Out of 12 crystals that contain ruthenium, which has a Drude plasma energy of 8.1 eV, within 0.2 eV? I computed candidates one after another with PBE in VASP. Here are the candidates with their Fermi velocity, taken from earlier calculations:

```
candidate,structure,mean Fermi velocity (×10⁵ m/s)
TiCoCuRu,P4mm,2.190
AlCoAgRu,F-43m,2.479
RuWMo2,Heusler,3.575
NiAgRu2,P4mm,3.174
FeRu2Sn,Heusler,3.685
Al2CoRu,Heusler,4.718
RhRu2,Immm,4.728
AgRu3,Immm,2.739
TaCoPtRu,P4mm,2.263
RhRu,C2/m,4.973
CoCu2Ru,Heusler,2.530
TaCu2Ru,P4/mmm,3.480
```

Among crystals that contain ruthenium, those with a higher Fermi velocity have mostly had a higher Drude plasma energy in earlier results. That guides which candidate to try.

Starting with RhRu: 8.4 eV.

Too high. A lower Fermi velocity should help, so RhRu2 (4.728 ×10⁵ m/s) comes next and yields 8.0 eV.

This crystal fits, so the search stops.